The goal is a defect formation energy of 15.5 eV, within 0.4 eV, among 13 titanium vacancies. We calculate candidates one by one with PBE in VASP.

The table below lists the maximum shift of a host atom of each candidate from earlier calculations.

| candidate | crystal structure | defect | max. shift of a host atom (Å) |
|---|---|---|---|
| Ti6Si2B | P-62m | Ti vacancy (14-fold site), cell of 26 atoms | 0.1 |
| ZrTiO4 | Pmc2_1 | Ti vacancy, cell of 23 atoms | 1.1 |
| TiIrO4 | Cmmm | Ti vacancy, cell of 23 atoms | 0.2 |
| TiSiC2 | P3m1 | Ti vacancy (site 2 of 4), cell of 47 atoms | 0.2 |
| TiSi5C6 | P3m1 | Ti vacancy, cell of 47 atoms | 1.0 |
| TiW | CsCl type | Ti vacancy, cell of 31 atoms | 0.3 |
| TiAl5CoMo | P4/mmm | Ti vacancy, cell of 31 atoms | 0.1 |
| HfTi4N5 | I4/m | Ti vacancy, cell of 29 atoms | 0.1 |
| HfTiSi4 | Amm2 | Ti vacancy, cell of 29 atoms | 0.2 |
| Ti2BrN2Cl | – | Ti vacancy (site 2 of 2), sheet, cell of 23 atoms | 0.2 |
| TiZn2O4 | P4_122 | Ti vacancy, cell of 27 atoms | 0.4 |
| NaTiSi2O6 | C2/c | Ti vacancy, cell of 39 atoms | 0.7 |
| Ba2TiO4 | I4/mmm | Ti vacancy, cell of 34 atoms | 0.5 |

The choice of candidates follows earlier results for titanium vacancies, in which those with a larger maximum shift of a host atom mostly show a higher defect formation energy. We start with the Ti vacancy in Ti2BrN2Cl, which gives 11.1 eV. The value falls short, and the Ti vacancy in Ba2TiO4 (maximum shift of a host atom 0.5 Å, which is larger) comes next, giving 13.3 eV. From the last two points, a straight line gave about 0.8 Å for the maximum shift of a host atom at the target. The Ti vacancy in NaTiSi2O6, with 0.7 Å, was nearest among those left and gave 3.0 eV. The result for the Ti vacancy in NaTiSi2O6 runs against the rule of thumb, so other factors besides the maximum shift of a host atom play a part. Since the value is too low, we try the Ti vacancy in ZrTiO4, which has a larger maximum shift of a host atom (1.1 Å). It gives 15.5 eV. This is the crystal we look for, and no further candidates are needed.